At which pressure does the lattice parameter b of FeS2 (Pnnm) reach 5.3339 Å, within 0.0070 Å? This section answers the question with PET-OMAD-S calculations in UPET 0.3.1. The set of allowed settings is limited to 0, 5, 10 and 15 GPa.

We start at 5 GPa. This gives 5.2855 Å.

We know that pressure usually shortens the lattice parameters. With the current value too low, this points to 0 GPa as the next setting, which gives 5.3352 Å. With this result close enough to 5.3339 Å, the search ends after two runs.